## Finding the biaxial strain in the (110) plane that gives CsTlF3 (Fm-3m) the wanted density

This entry tracks the search for the biaxial strain in the (110) plane that brings the density of CsTlF3 (Fm-3m) to 5.77 g/cm³, within 0.01 g/cm³, using PBE calculations in GPAW 26.7.0. The available runs cover -1.6, -0.8, 0, +0.8 and +1.6 %, and nothing in between or beyond.

A first calculation at 0 % comes out at 5.68 g/cm³. The value so far is too low. Since stretching a crystal usually lowers its density, the next setting to try is -0.8 %, which gives 5.72 g/cm³.

A straight line through the last two runs reaches the target at about -1.80 %. The nearest available setting is -1.6 %, which gives 5.76 g/cm³. That is within the tolerance, so the search stops here.